Which of 9 films with (110) faces has an ionisation energy of 5.65 eV, to within 0.10 eV, is determined by calculating one candidate after another with r2SCAN+D4 in VASP. The geometries were not relaxed in these calculations but had been optimized earlier with r2SCAN. The band gap of each candidate, known from earlier calculations, is listed in the following table.

| candidate | crystal structure | film | band gap (eV) |
|---|---|---|---|
| MgO(110) | rock salt | 10.4 Å | 2.66 |
| NaHS(110) | P2_1/m | 8.7 Å | 3.93 |
| LaSO(110) | Cmce | 10.7 Å | 2.21 |
| ZnS(110) | zinc blende | 11.4 Å | 2.93 |
| KCl(110) | CsCl type | 7.9 Å | 5.01 |
| HgCdTe2(110) | Pmc2_1 | 11.9 Å | 1.09 |
| SiO2(110) | rutile | 5.9 Å | 5.01 |
| Ca2AuN(110) | Cmcm | 3.4 Å | 0.75 |
| Li2SiO3(110) | Cmc2_1 | 13.7 Å | 5.12 |

Among films with (110) faces, earlier results indicate that the ionisation energy is mostly higher where the band gap is larger. This trend was used in selecting candidates. For Ca2AuN(110), the first candidate, the ionisation energy is calculated to be 2.66 eV. A crystal with a larger band gap is required because the result lies below the target. ZnS(110), with a band gap of 2.93 eV, is calculated next and gives 6.32 eV. The straight line through the latest two results reaches the target near a band gap of 2.53 eV. MgO(110), whose band gap of 2.66 eV is the closest of the remaining candidates, is calculated next and gives 4.82 eV. The search was concluded without a match. The band gap required to reach 5.65 eV was estimated from the preceding results and the guiding rule to lie between 2.66 eV and 2.93 eV, but none of the untried candidates has a value in that range. The nearest value, 6.32 eV, was found for ZnS(110).